# Finding the pressure that gives Mn3Ni7PdPt (Pmmm) the wanted volume per atom

To find the pressure that gives Mn3Ni7PdPt (Pmmm) a volume per atom of 11.58 Å³ (within 0.02 Å³), I ran Quantum ESPRESSO 7.5 with PBEsol at several settings. The calculations can only be done at 0, 1.5, 3 and 6 GPa, so those are the values to pick from.

I began with a run at 0 GPa. It came out at 11.66 Å³. The value so far is too high. We know that pressure lowers the volume per atom. So I tried 3 GPa next. It gives 11.51 Å³. A straight line through the two latest results hits the target near 1.6 GPa. The nearest setting is 1.5 GPa, and there the result was 11.58 Å³. This lies within the tolerance of the target. The search took three runs.